We ask at which biaxial strain in the (001) plane the volume per atom of Ge (diamond) reaches 22.688 Å³ within 0.050 Å³, and answer this with PET-MAD-S 1.6 calculations in UPET. We compute this quantity only at -3.6, -2.4, -1.2 and 0 %.

A first calculation at −2.4 % gives 22.390 Å³. With the current value too low, we turn to 0 %, because stretching a crystal usually gives it more volume. This run yields 23.003 Å³.

The straight line through the two most recent points crosses the target at roughly −1.2 %. Running at −1.2 %, as close as the settings allow, gives 22.703 Å³. The result meets the tolerance, and no further runs are needed.